Matching a wanted maximum zone-centre phonon frequency without LO shift within crystals of three elements

Among 13 crystals of three elements, one with a maximum zone-centre phonon frequency without LO shift of 261.4 cm⁻¹ (tolerance 20.0 cm⁻¹) is sought. Each candidate is calculated separately, vdW-DF-C09 in SIESTA. The candidates and their mean nearest-neighbour distances, as found in earlier calculations, are as follows.

```
candidate         structure  mean nearest-neighbour distance (Å)
TaSO                   Cmmm                                 2.17
V2RuRe              Heusler                                 2.60
RbTlH2               P4/mmm                                 2.96
AgIO4                 I-42m                                 1.96
KCdCl3     cubic perovskite                                 2.80
Cs2HgSe             Heusler                                 3.60
NiRuBi2               P-3m1                                 2.73
NiH2O2                P-3m1                                 1.21
AlGaSe5                 I-4                                 2.49
In2TeSe                 R3m                                 2.76
SrTiO3     cubic perovskite                                 2.11
ZnNiBi2               P-3m1                                 2.66
Ga3AlAs4              P-43m                                 2.47
```

In earlier results for crystals of three elements, mean nearest-neighbour distance and maximum zone-centre phonon frequency without LO shift mostly move in opposite directions: a larger mean nearest-neighbour distance goes with a lower maximum zone-centre phonon frequency without LO shift. The next candidate is chosen on that basis.

Starting with NiRuBi2: 192.2 cm⁻¹. Below target. Next is ZnNiBi2, with a smaller mean nearest-neighbour distance of 2.66 Å: 221.3 cm⁻¹. The result is too low. Moving to a smaller mean nearest-neighbour distance, V2RuRe at 2.60 Å gives 257.9 cm⁻¹. That is within the tolerance around the target of 261.4 cm⁻¹, so this crystal is the answer. The search took three runs.